**Matching a wanted net spin moment per atom among films that contain chromium**

Which of 10 films that contain chromium has a net spin moment per atom of 1.856 μB, within 0.040 μB? We calculate the net spin moment per atom for one candidate at a time, with LDA in CP2K 2026.2. These calculations start from structures that were already relaxed with PBEsol. The density of states near the Fermi level of every candidate is already known from earlier calculations. Here they are.

| candidate | crystal structure | film | DOS within 0.2 eV of the Fermi level (states/eV per atom) |
|---|---|---|---|
| ZnCrTe2(11-20) | R-3m | 5.9 Å | 0.5 |
| CrB(001) | Cmcm | 4.3 Å | 0.8 |
| CrMo3C2N2(11-20) | P-3m1 | 4.2 Å | 0.7 |
| CrTe(10-10) | NiAs type | 10.5 Å | 0.6 |
| Ti8Cr4C3O3(110) | – | 7 Å, Cr at the surface | 1.3 |
| Ti2CrN3(001) | Immm | 17.5 Å | 0.8 |
| Cr6Co(111) | – | 11 Å, Co at the surface | 1.2 |
| CrB2(11-20) | P6/mmm | 7.4 Å | 0.6 |
| ZrCrCN(11-20) | P3m1 | 9.1 Å | 0.7 |
| CrSn2(0001) | P6_422 | 9.9 Å | 0.8 |

Earlier results for films that contain chromium show a pattern. Those with a higher density of states near the Fermi level mostly have a smaller net spin moment per atom. This guides the choice of the next candidate. The search begins with Cr6Co(111). The calculation gives 0.000 μB. The result is below the target. We turn to a crystal with a lower density of states near the Fermi level: CrTe(10-10), at 0.6 states/eV per atom. Its result is 1.876 μB. This crystal is the one that was sought, and the search stops.